Biaxial strain in the (001) plane as a means of setting the mean nearest-neighbour distance of TaMoS4 (Pm)

The question addressed here is what biaxial strain in the (001) plane gives TaMoS4 (Pm) a mean nearest-neighbour distance of 2.4071 Å, allowing a deviation of 0.0010 Å. It is answered by calculations with PBE+D3(BJ) in GPAW. Results can be obtained at -2.4, -1.2, 0, +1.2 and +2.4 %, but not at intermediate or further settings.

Starting at +1.2 %, the calculation returns 2.4290 Å.

The result up to this point is too high. Given that stretching a crystal usually moves its atoms apart, the setting -1.2 % is taken next, and it gives 2.4140 Å.

According to a straight line through the last two values, the target should be met at roughly -2.3 %. The run at -2.4 %, the nearest setting available, gives 2.4075 Å.

The result is within the tolerance, so no further runs are needed. The search required three runs in total.

The following table gives all runs described above, in the order in which they were made.

| strain (%) | mean nearest-neighbour distance (Å) |
|---|---|
| 1.2 | 2.4290 |
| -1.2 | 2.4140 |
| -2.4 | 2.4075 |